### Comparing crystals of three elements against a target Debye temperature

This brief searches 13 crystals of three elements for one whose Debye temperature is 197.05 K, to within 20.00 K. Each candidate is calculated in turn with PBEsol, using GPAW. The table lists the volume per atom of each candidate, taken from earlier calculations.

| candidate | structure | volume per atom (Å³) |
|---|---|---|
| Mg2SeS | P-4m2 | 24.3 |
| SiSn3O8 | R-3 | 10.1 |
| VRuGe | P-6m2 | 13.8 |
| RbKS | P4/nmm | 32.4 |
| Lu2HfB6 | R-3m | 10.5 |
| LaLuO3 | P3m1 | 14.3 |
| LaLuO3 | P-3m1 | 14.3 |
| SrGeO3 | cubic perovskite | 11.1 |
| In3As2P | C222_1 | 27.1 |
| Na3AsS4 | I-43m | 21.3 |
| KBiO3 | cubic perovskite | 14.8 |
| Ti2AlGa | Cmmm | 15.5 |
| Si3GeSn2 | Imm2 | 24.9 |

Within crystals of three elements, those with a larger volume per atom have mostly shown a lower Debye temperature in earlier results, and this guides the search.

For Mg2SeS, the first candidate, the calculated Debye temperature is 283.54 K. To bring the value down, the search moves to a larger volume per atom. With 24.9 Å³, Si3GeSn2 is chosen, and it gives 344.58 K. Against expectation, Si3GeSn2 gives a value further from the target, so the volume per atom is only part of the picture. The search continues. To bring the value down, the search moves to a larger volume per atom. With 32.4 Å³, RbKS is chosen, and it gives 182.67 K. With this result, the search has found its crystal after three runs.